## A target effective electron mass among crystals that contain nitrogen

Question: which of 10 crystals that contain nitrogen has an effective electron mass of 0.323 mₑ, within 0.009 mₑ? We calculate the effective electron mass with vdW-DF-C09 in SIESTA, one candidate at a time. For every candidate, the band gap is available from earlier calculations. They are listed below.

| candidate | band gap (eV) |
|---|---|
| MgGeN2 (R-3m) | 2.07 |
| Ge2N2O (Cmc2_1) | 2.51 |
| YAl3PN3 (Cm) | 1.23 |
| Al3AsPN (Imm2) | 0.47 |
| NaCNO (R3m) | 4.43 |
| Si2Ge3SnN8 (Pm) | 1.99 |
| GaN (wurtzite) | 1.79 |
| Ge3Sn3N8 (R3) | 0.81 |
| GeSnN2 (Ima2) | 0.55 |
| YAl3P2N2 (Cm) | 0.74 |

In earlier results for crystals that contain nitrogen, band gap and effective electron mass mostly rise together: a larger band gap, a larger effective electron mass. That tells us where to look. Starting with NaCNO, we get an effective electron mass of 0.613 mₑ. Since that is too high, we pick a crystal with a smaller band gap, namely GaN at 1.79 eV. It gives 0.155 mₑ. On a straight line through the last two points, the target needs a band gap of roughly 2.76 eV. Nearest among those left: Ge2N2O, at 2.51 eV. It gives 0.319 mₑ. That settles it. This crystal is the one looked for.